At which strain along [0001] under uniaxial stress does the maximum zone-centre phonon frequency without LO shift of In2AsP (R3m) come to 308.75 cm⁻¹, within 0.40 cm⁻¹? I tried to answer this with PET-OMAD-S calculations in UPET. The settings available to me were limited to -1, -0.5, 0, +0.5 and +1 %.

I started at +0.5 % and got 302.63 cm⁻¹. Since the value is too low and one run cannot show the direction, I added a run at +1 %. It gives 299.87 cm⁻¹. Drawing a straight line through the last two results, I expect the target near −0.61 %. I ran the closest available setting, −0.5 %, and got 306.86 cm⁻¹. The linear estimate from the last two runs is about −0.91 %. The nearest setting I can use is −1 %, which gives 308.68 cm⁻¹. This falls within the tolerance, and I stopped there.